Target: a band gap of 1.12 eV for AlGa2Sb3 (Imm2), with a tolerance of 0.03 eV. We vary the pressure and calculate each case with GLLB-SC in GPAW 26.7.0. Structure relaxation was done first, with PBE, and the values here build on those structures. Any run has to use one of 0, 1.5, 3, 4.5 and 6 GPa. Settings in between are not available.

We start at 0 GPa and get 0.63 eV. The first run used a setting at the end of the range. Its result was too low. Only settings on one side remain. The next run uses 3 GPa. It gives 1.11 eV. This is close enough to 1.12 eV, within the tolerance. The search ends after two runs.